Using SIESTA 5.4.2 with optB88-vdW, I looked for the biaxial strain in the (10-10) plane at which the strain normal to the plane of SiO2 (P6_222) came to −2.173 %, allowing a deviation of 0.300 %. Runs were possible at -2.4, -1.2, +1.2 and +2.4 % and at no other settings.

Starting at +1.2 %, I got −1.338 %. The result so far was too high, and a crystal that is stretched in a plane usually gets thinner across it. That pointed to +2.4 % as the next setting, which gave −2.707 %. The search ended without a match. −2.173 % lay between the results for the neighbouring settings +1.2 % and +2.4 %, yet both missed it by more than the tolerance. I reported +2.4 %, which gave −2.707 %, as the closest. Linear interpolation between the two put the target at roughly +1.9 %.